**Finding a crystal with a wanted volume per atom among crystals of space group P4/mmm**

A volume per atom of 14.773 Å³, within 0.060 Å³, is wanted from one of 10 crystals of space group P4/mmm. Calculations with RPBE in the unnamed plane-wave code test the candidates one after another.

The candidates and their known mean atomic mass are as follows.

\begin{tabular}{lr}
\hline
candidate & mean atomic mass (u) \\
\hline
CoMo & 77.44 \\
TiAlCo2 & 48.18 \\
NiPt2Ru & 137.48 \\
TiAlIr2 & 114.82 \\
Al2NiRu & 53.43 \\
NiAg2Ru & 93.88 \\
Ti2NiRu & 63.87 \\
NiRuSi4 & 45.35 \\
TiAlRh2 & 70.17 \\
TiAlCu2 & 50.49 \\
\hline
\end{tabular}

Earlier results on crystals of space group P4/mmm show mean atomic mass and volume per atom rising together in most cases. So a higher mean atomic mass points to a larger volume per atom. CoMo is tried first. Its volume per atom is 13.638 Å³. Since the value is too low, the next candidate has a higher mean atomic mass. That is TiAlIr2, with 114.82 u. Its result is 14.776 Å³. The target was 14.773 Å³, and this crystal meets it. We stop after two runs.